Finding the pressure that gives TaNbO5 (Pm) a chosen mean nearest-neighbour distance

At what pressure does the mean nearest-neighbour distance of TaNbO5 (Pm) reach 1.899 Å, to within 0.001 Å? We answer this with calculations using LDA in VASP. Only the settings 0, 4, 8 and 12 GPa are open to calculation, and no values in between can be tried.

The first run, at 0 GPa, gives 1.913 Å.

So far the value is too high. Physics gives a clear hint here: pressure usually brings the atoms closer together. Following that hint, we move to 4 GPa and obtain 1.899 Å.

We have our answer: 4 GPa, giving 1.899 Å. It took two runs to get there.